## Finding a match for a specified volume per atom among crystals of space group I-42d

To find a crystal among 11 crystals of space group I-42d whose volume per atom equals 15.52 Å³ within 0.40 Å³, we calculated the volume per atom candidate by candidate using SevenNet-l3i5 in SevenNet.

As a guide to the search, the table below lists the mean atomic mass of each candidate, which is already known.

| candidate | mean atomic mass (u) |
|---|---|
| CdGeAs2 | 84 |
| CdSiAs2 | 73 |
| CdGeP2 | 62 |
| GaInP2 | 62 |
| SiO2 | 20 |
| Mg2SnO4 | 33 |
| InCuSe2 | 84 |
| AlAuTe2 | 120 |
| MgSiP2 | 29 |
| ZnGeP2 | 50 |
| AlCuS2 | 39 |

Earlier results for crystals of space group I-42d show that those with a higher mean atomic mass mostly also have a larger volume per atom, and this trend guided the choice among the candidates. The first candidate, ZnGeP2, gives a volume per atom of 20.52 Å³. The value exceeds the target, and we therefore selected MgSiP2, whose mean atomic mass of 29 u is lower. Its calculation gives 21.22 Å³. Unexpectedly in light of the rule of thumb, MgSiP2 brings the value further from the target, implying that more than the mean atomic mass is involved. We then continued the search. As the value lies above the target, the search continued with SiO2, which has a lower mean atomic mass of 20 u and gives 15.71 Å³. The crystal thus meets the target of 15.52 Å³ within the tolerance and is the one the search was aimed at.